### Screening crystals that contain carbon for a target formation energy

This section follows a search through 8 crystals that contain carbon for a formation energy of −0.22 eV/atom, with a tolerance of 0.02 eV/atom, where each candidate was calculated in turn with PET-OMat-S in UPET 0.3.1.

The following table gathers the mean nearest-neighbour distance of the candidates, taken from earlier calculations.

```
candidate,structure,mean nearest-neighbour distance (Å)
Zr5Al2C3,R-3m,2.44
Ta2WMo3C6,Cm,2.15
Si3Ge2SnC2,Amm2,2.09
WMoC,R3m,2.13
TaC,NiAs type,2.28
Al2H2C,I-4m2,1.81
Si2GeC5,Cm,1.75
ScNi6Te2C2,Pm,2.04
```

The choice of candidates was guided by a trend seen earlier for crystals that contain carbon: where the mean nearest-neighbour distance is larger, the formation energy is mostly lower.

For Zr5Al2C3, the first candidate, the calculated formation energy is −0.76 eV/atom. To raise the value, the search moves to a smaller mean nearest-neighbour distance and takes Si3Ge2SnC2 (2.09 Å), which gives 0.41 eV/atom. The two most recent results, joined by a straight line, point to a mean nearest-neighbour distance near 2.28 Å, and TaC, with 2.28 Å the closest of those left, gives −0.30 eV/atom. As the result falls short of the target, Ta2WMo3C6, with a smaller mean nearest-neighbour distance of 2.15 Å, is calculated next and gives −0.12 eV/atom. No untried candidate lies in the range where the search now points. The results so far, read together with the guiding rule, indicate a mean nearest-neighbour distance between 2.15 Å and 2.28 Å for the wanted crystal, and every candidate not yet computed lies outside it. The search therefore concludes here, with TaC at −0.30 eV/atom as the closest result.